BAs (wurtzite): search over share of As replaced by N for a target lattice parameter a

Aim of this series: the share of As replaced by N giving BAs (wurtzite) a lattice parameter a of 2.959 Å within 0.040 Å, found from runs with GFN1-xTB in tblite 0.8.0. The runs were limited to 0, 33.3, 50, 83.3 and 100 %. No other settings were possible.

The first run, at 83.3 %, gave 2.707 Å. Too low. With only one point the direction was not known, so a second run followed at 50 %, giving 2.955 Å. The result lay within the tolerance, so the search stopped there.